### Screening crystals of space group P-4m2 by volume per atom

Here we go through 10 crystals of space group P-4m2, calculating the volume per atom of one at a time with PET-MAD-S 1.6 in UPET 0.3.1, until one reaches 30.53 Å³ within 0.90 Å³.

For guidance, the table below gives the known mean atomic mass of each candidate.

| candidate | mean atomic mass (u) |
|---|---|
| SiGe2Sn | 73.0 |
| HfSnO4 | 60.2 |
| La3Sc3In2C2 | 80.5 |
| SiGeC6 | 21.6 |
| SnPb3 | 185.1 |
| InCuH2O2 | 35.4 |
| La3Sc3Zn2C2 | 70.6 |
| Ge3Sn | 84.1 |
| NaTiCuN2 | 32.5 |
| CdPbSe2 | 119.4 |

Earlier work on crystals of space group P-4m2 shows that their volumes per atom mostly grow with their mean atomic masses, so the mean atomic mass of a candidate is a fair guide to its volume per atom. Our first choice is La3Sc3In2C2, with a result of 23.78 Å³. We need a higher value, so we choose CdPbSe2 with its higher mean atomic mass of 119.4 u. It gives 34.08 Å³. The result is above the target. Next is Ge3Sn, with a lower mean atomic mass of 84.1 u, which gives 25.99 Å³. We did not find the crystal we were looking for. The results and the guiding rule narrow the mean atomic mass down to the range from 84.1 u to 119.4 u, yet no untried candidate on our list sits inside it. Of everything computed, CdPbSe2's value of 34.08 Å³ came closest.